### Candidates for a target band gap among crystals that contain sulfur

Sought: a crystal, out of 10 crystals that contain sulfur, whose band gap is within 0.050 eV of 0.925 eV. Method: optB88-vdW. Program: SIESTA 5.4.2. One candidate per run. Structures: relaxed with r2SCAN+rVV10 prior to the calculations reported here. The following table gives the mean atomic mass, known beforehand, for every candidate.

| candidate | structure | mean atomic mass (u) |
|---|---|---|
| In4GeTe6S | P-3m1 | 110.8 |
| GeSnSeS | Pc | 75.6 |
| GeSnTeS | R3m | 87.8 |
| In8WSe6S | P3m1 | 100.5 |
| Ge4Sn4Se7S | P1 | 84.4 |
| GeSnS2 | P2_1/c | 63.9 |
| Ge4Sn4SeS7 | P1 | 66.8 |
| GeSb4Te6S | P-3m1 | 113.1 |
| Mo2TeSe2S | P3m1 | 84.9 |
| Ga4GeTe6S | P-3m1 | 95.8 |

In earlier results for crystals that contain sulfur, mean atomic mass and band gap mostly move in opposite directions, with a higher mean atomic mass corresponding to a smaller band gap. Candidates are chosen accordingly. The search begins with In4GeTe6S, for which the calculated band gap is 0.000 eV. The result is too low. GeSnSeS, with a lower mean atomic mass of 75.6 u, follows and gives 0.987 eV. Since the result exceeds the target, the search turns to Ge4Sn4Se7S, whose mean atomic mass is higher, at 84.4 u. Its result is 0.936 eV. With 0.936 eV, Ge4Sn4Se7S lies within the tolerance. The search ends after three runs.